Screening crystals that contain silicon for a chosen band gap

Task: among 14 crystals that contain silicon, find one whose band gap is 6.32 eV, within 0.30 eV. Candidates are computed one after another. We use HSE06 in VASP 6.6.1. The crystal structures were relaxed beforehand with PBE.

We already know the mean atomic mass of every candidate. The table lists these values.

| candidate | structure | mean atomic mass (u) |
|---|---|---|
| Hf3SiO8 | P-43m | 57.63 |
| ZrSiTe | P4/nmm | 82.30 |
| SiGe4Sn | P3m1 | 72.89 |
| SiGeN2O | P1 | 28.95 |
| MgSiO3 | R-3 | 20.08 |
| SiSnS4 | I-4 | 45.84 |
| SiC | zinc blende | 20.05 |
| Si7Ge | Pm | 33.65 |
| ZrSi2O6 | C2 | 27.04 |
| HfSiSe | P4/nmm | 95.18 |
| Si2Ge3Sn | Imm2 | 65.46 |
| SiGeS4 | I-4 | 38.16 |
| Mg2SiSnO6 | R3 | 29.14 |
| ZrSi2PbO8 | Pmmm | 40.22 |

Among crystals that contain silicon, a higher mean atomic mass mostly goes with a smaller band gap. Earlier results show this. We use it to pick the next candidate.

ZrSi2O6 is calculated first. Its band gap is 6.81 eV. Too high. The next candidate needs a higher mean atomic mass. We take Si7Ge, at 33.65 u. The result is 0.94 eV. The last two results define a straight line. It reaches the target at a mean atomic mass of roughly 27.59 u. The nearest candidate left is SiGeN2O, at 28.95 u, which gives 5.09 eV. Result: no crystal found. According to the rule that guided the search, the mean atomic mass should fall between 27.04 u and 28.95 u. The untried candidates all lie outside this range. The nearest value came from ZrSi2O6, with 6.81 eV. In total, three runs were made.